Problem: which of 12 crystals that contain tantalum has a Debye temperature of 473.13 K, within 5.00 K? I calculate the Debye temperature with SevenNet-l3i5 in SevenNet 0.13.0, one candidate at a time. Here is the mean nearest-neighbour distance of each candidate as known from earlier calculations.

| candidate | structure | mean nearest-neighbour distance (Å) |
|---|---|---|
| TaNb5Al4Mo6 | C2 | 2.6151 |
| TaW2N3 | P-6m2 | 2.1936 |
| Ta4CN3 | Pm-3m | 2.2149 |
| TaNbB4 | Immm | 2.0138 |
| TaSi2C3 | Imm2 | 1.9345 |
| TaNbO4 | Cmmm | 2.0311 |
| Ba2TaCoO6 | P4/mmm | 2.1608 |
| Ta2C | CdI2 type | 2.1948 |
| HfTiTaNbO8 | Cmm2 | 2.0255 |
| TiTa2V5C4 | P3m1 | 2.0506 |
| Ta5VN6 | P-62m | 2.0531 |
| RbKTa2O6 | C2/m | 2.0912 |

Among crystals that contain tantalum, a larger mean nearest-neighbour distance has mostly gone with a lower Debye temperature in earlier results, and this guides my choice. My first choice is TaSi2C3, which gives 484.64 K. The value is too high, so the next candidate is TaNbB4, with a larger mean nearest-neighbour distance of 2.0138 Å. It yields 630.30 K. The result for TaNbB4 moved away from the target, against the rule of thumb. So the mean nearest-neighbour distance is not all that counts, and I continue the search. To bring the value down I need a larger mean nearest-neighbour distance, so I calculate Ta4CN3 (2.2149 Å) and find 350.57 K. Linear estimate: a mean nearest-neighbour distance of about 2.1268 Å. Among the remaining crystals Ba2TaCoO6 is closest, with 2.1608 Å, and I find 418.75 K. A straight line through the last two results puts the target at a mean nearest-neighbour distance of about 2.1177 Å. Of the crystals left, RbKTa2O6 comes nearest (2.0912 Å), and it gives 279.40 K. This is against the rule of thumb: RbKTa2O6 lies further from the target. Other factors besides the mean nearest-neighbour distance matter, so I keep searching. Since that falls short, I pick HfTiTaNbO8, with the smaller mean nearest-neighbour distance of 2.0255 Å. Its result is 469.99 K. This is the crystal I was looking for, found after six runs.